The question here is which of 12 sheets that contain boron has an electron affinity of 2.000 eV, within 0.100 eV. We calculate the electron affinity one candidate at a time, with PBEsol in VASP.

For reference, the candidates and their band gaps from earlier calculations are:

```
candidate,band gap (eV)
Al3BN4,3.003
BAs,0.742
B2SbN,0.161
AlB3N4,4.181
B3PN2,1.996
AlBP2,1.641
AlBN2,3.355
AlBAs2,1.437
B6P5N,1.215
B2AsN,1.141
B6PN5,3.213
AlB2N3,3.900
```

In earlier results for sheets that contain boron, the electron affinity was mostly smaller where the band gap was larger. We use that to pick the next candidate.

To begin, we calculate BAs and obtain 4.222 eV.

We need to come down, so we try AlBN2, whose band gap of 3.355 eV is larger. The calculation gives 1.967 eV.

That matches 2.000 eV within the tolerance, so this crystal is the one, found after two runs.